Among 12 crystals of space group R3m that contain nitrogen, we seek one with a density of 4.8 g/cm³ within 0.2 g/cm³. The density is calculated for one candidate at a time with PBEsol in CP2K 2026.2.

The candidates and their known mean atomic mass are listed as follows.

```
candidate   mean atomic mass (u)
Zr2HfNb2N5                 61.68
TiNbCN                     41.70
Ga2In5N7                   57.97
Y2Sc2AlN5                  36.47
InBAsN                     53.64
ZnSiN2                     30.37
Hf2Nb2C3N                  74.10
ZnGeN2                     41.51
Ti2InN                     56.14
InBSbN                     65.35
InBPN                      42.65
KNO3                       20.22
```

Within crystals of space group R3m that contain nitrogen, a higher mean atomic mass has mostly been found together with a higher density in previous results, and this observation informs which candidate is examined next. The search starts with InBSbN, which gives 6.2 g/cm³. This result is too high, so a crystal with a lower mean atomic mass is chosen next: Ti2InN, with a mean atomic mass of 56.14 u. It gives 6.6 g/cm³. The result for Ti2InN moved away from the target, contrary to the rule of thumb, indicating that the mean atomic mass is not the only factor. The search continues. With the result too high, InBPN is selected for its lower mean atomic mass (42.65 u). Its calculated value is 5.1 g/cm³. From a straight line through the last two results, a mean atomic mass of about 39.95 u is expected to meet the target. The remaining candidate nearest to this is ZnGeN2, at 41.51 u, giving 5.8 g/cm³. Contrary to the rule of thumb, ZnGeN2 moved the result away from the target. Evidently the mean atomic mass does not account for everything, and the search goes on. With the result too high, Y2Sc2AlN5 is selected for its lower mean atomic mass (36.47 u). Its calculated value is 5.1 g/cm³. A straight line through the last two results places the target at a mean atomic mass of about 34.31 u. Among the remaining candidates, ZnSiN2 (30.37 u) comes closest and gives 4.8 g/cm³. Its result meets the target of 4.8 g/cm³, so this is the crystal that was looked for.